### Searching tin-doped crystals for a given maximum gap near the Fermi level

The task is to pick, from 10 tin-doped crystals, a crystal whose maximum gap near the Fermi level is 1.30 eV, within 0.10 eV. The maximum gap near the Fermi level is computed with PBEsol in the unnamed plane-wave code, one candidate after another.

Earlier calculations give the distance to the site's neighbours for every candidate, listed below.

```
candidate     crystal structure                                                                 defect  mean distance to neighbours (Å)
ScAl2InN4                   I-4                                             Sn-doped, cell of 32 atoms                           2.1337
Pb3O4                      Pbam                                             Sn-doped, cell of 28 atoms                           2.1155
LaAsO4                   I4_1/a                                             Sn-doped, cell of 24 atoms                           1.9619
AlGaIn2As2P2                 Cm                                             Sn-doped, cell of 32 atoms                           2.5837
GaAl3As4                   Amm2                                             Sn-doped, cell of 64 atoms                           2.6186
TiAl2O5                    Cmcm                                             Sn-doped, cell of 48 atoms                           2.0421
Ga5AsP4                      Cm                                             Sn-doped, cell of 30 atoms                           2.5392
AlGaCu2O4                  C2/m  Sn-doped, +2.4% biaxial strain in the (10-10) plane, cell of 32 atoms                           2.0998
BaTiO3                     Amm2                                             Sn-doped, cell of 40 atoms                           2.0668
AlAgS2                     P3m1                                             Sn-doped, cell of 36 atoms                           2.6309
```

Earlier results show that, for tin-doped crystals, those with a larger distance to the site's neighbours mostly have a smaller maximum gap near the Fermi level. The choice of candidates follows this.

Starting with Sn-doped TiAl2O5, the calculated maximum gap near the Fermi level is 3.18 eV.

This is too high. Going to a larger distance to the site's neighbours leads to Sn-doped Ga5AsP4, at 2.5392 Å, which gives 1.23 eV.

That is within tolerance, so this crystal is the answer to the search.